Out of 9 crystals of space group P-6m2, which one has a longitudinal speed of sound of 7.98 km/s (within 0.10 km/s)? To find out, we calculated the longitudinal speed of sound for the candidates one after the other, using PET-OMat-S in UPET 0.3.1.

The table below lists the volume per atom of each candidate, taken from earlier calculations.

```
candidate	volume per atom (Å³)
TaNb4P5	16.153
TaNb7N8	10.908
Al2NiCu	13.014
CdNi2Cu2Ge	13.414
Li2Y2MgSn	24.353
CuRu3	13.527
ScCdSi	19.355
NaLaNi4Si2	17.413
MgTiHg6	21.871
```

Previous results for crystals of space group P-6m2 suggest that the volume per atom and the longitudinal speed of sound tend to move in opposite directions: a larger volume per atom mostly means a lower longitudinal speed of sound. We let this guide our choice. For NaLaNi4Si2, our first candidate, we get a longitudinal speed of sound of 4.54 km/s. This is too low, so next we tried a crystal with a smaller volume per atom: TaNb7N8, whose volume per atom is 10.908 Å³. It gives 7.92 km/s. That is close enough, so this is the one.